This entry looks for the number of layers at which HfS2 (CdI2 type) has a band gap of 1.07 eV, within 0.01 eV. The runs use optB86b-vdW in VASP. Structures were relaxed beforehand with PBE+D3(BJ). Runs are available only at 1, 2, 3 and 5 layers.

The first calculation is done at 5 layers. It gives 0.98 eV.
The search began at the end of the range. That first value was too low. So the remaining settings all lie on one side. Next comes 3 layers, which gives 1.07 eV.
That is within the allowed distance from 1.07 eV. The search is complete.